Question: which of 16 crystals of three elements has a minimum direct gap of 2.111 eV, within 0.100 eV? We calculate the minimum direct gap with WC in GPAW, one candidate at a time. The crystal structures were relaxed beforehand with PBEsol, a different method from the one used here.

Each candidate with its mean atomic mass, which we already have:

| candidate | structure | mean atomic mass (u) |
|---|---|---|
| HfPbO3 | cubic perovskite | 86.74 |
| GaAlN2 | R3m | 31.18 |
| Y3TaO7 | Cmme | 50.88 |
| ScInN2 | P4/mmm | 46.95 |
| ScInO3 | R3c | 41.55 |
| Mg3Te2S | P-3m1 | 60.03 |
| Cs2PtCl6 | Fm-3m | 74.84 |
| Cd2SeS | Pmc2_1 | 83.96 |
| Al3SbP2 | P3m1 | 44.11 |
| SiSn3O8 | P2/m | 42.68 |
| AlGa5As6 | P3m1 | 68.76 |
| ZrSi3O8 | C2 | 25.29 |
| NbSbO4 | P2_1/c | 46.44 |
| HfSi3O8 | C2/m | 32.56 |
| HfSiC2 | R3m | 57.65 |
| MgCdSe2 | P-6m2 | 73.66 |

Earlier results on crystals of three elements link the two properties. Where the mean atomic mass is higher, the minimum direct gap is mostly smaller, and this guides which candidate to try. The first crystal calculated is HfSi3O8. Result: 3.224 eV. Above target. Next is Y3TaO7, with a higher mean atomic mass of 50.88 u. Result: 2.123 eV. That matches the target of 2.111 eV, so this crystal is the one, found after two runs.